Which of 10 crystals of space group Cmmm that contain sulfur has a density of 3.724 g/cm³, within 0.100 g/cm³? Candidates are calculated one at a time with SevenNet-l3i5 in SevenNet. The following table gives the mean atomic mass of every candidate, known in advance.

```
candidate  mean atomic mass (u)
TaFeS4                    60.84
W2SO9                     45.31
Ta2S5                     74.60
ZrHf3S8                   73.60
VCrS4                     38.53
Pb4SeS3                  125.49
S                         32.06
ZrSiS4                    41.26
AlWSe2S2                  72.15
TiNbS4                    44.84
```

Earlier results for crystals of space group Cmmm that contain sulfur indicate that those with a higher mean atomic mass mostly have a higher density, and the search uses this. The first candidate is S, with a density of 3.126 g/cm³. Since the value is too low, the next candidate is TiNbS4, whose mean atomic mass is higher (44.84 u). Result: 3.667 g/cm³. This crystal is the one sought, and the search ends.